We look for the share of Zr replaced by Hf that gives Zr3SiO8 (P-43m) a volume per atom of 10.493 Å³, to within 0.020 Å³, using MACE-MPA-0+D3(BJ) in MACE 0.3.16. The only settings we can calculate are 0, 16.7, 50, 83.3 and 100 %.

We start at 100 % and get 10.428 Å³.

The first run sits at an end of the available settings and comes out too low. That leaves settings on one side only. Next is 50 %, which gives 10.651 Å³.

The linear estimate from the last two runs points to 85 %. We run at 83.3 %, the closest setting we have, and get 10.501 Å³.

The result falls within the tolerance, and the search ends.

Below, every run from this note appears in the order of execution.

| share replaced (%) | volume per atom (Å³) |
|---|---|
| 100 | 10.428 |
| 50 | 10.651 |
| 83.3 | 10.501 |